Target: band gap of 2.233 eV (tolerance 0.070 eV). Candidates: 9 crystals of space group P3m1 that contain selenium. Method: TASK, GPAW, one candidate per run. The calculations use structures previously relaxed with PBE.

Mean atomic mass is already known for each candidate:

| candidate | mean atomic mass (u) |
|---|---|
| Cd6TeSe2S3 | 88.02 |
| Zn2SeS | 60.45 |
| CdSnSe2 | 97.27 |
| Zn2CdSeS2 | 64.38 |
| Cd2SeS | 83.96 |
| MgZnSeS | 50.18 |
| MgCdSe2 | 73.66 |
| Zn2CdTe2Se | 96.22 |
| HgCdSe2 | 117.74 |

Among crystals of space group P3m1 that contain selenium, a higher mean atomic mass has mostly gone with a smaller band gap in earlier results, and the search uses this.

For HgCdSe2, the first candidate, the calculation gives 0.666 eV.

The result falls short of the target. The next choice, Cd2SeS, has a lower mean atomic mass of 83.96 u and gives 2.118 eV.

Too low. Next candidate with a lower mean atomic mass: MgCdSe2 (73.66 u), result 2.874 eV.

Status: no match. Expected mean atomic mass range, from the results so far and the search rule: 73.66 u to 83.96 u. Untried candidates in that range: none. Closest result: Cd2SeS, with 2.118 eV.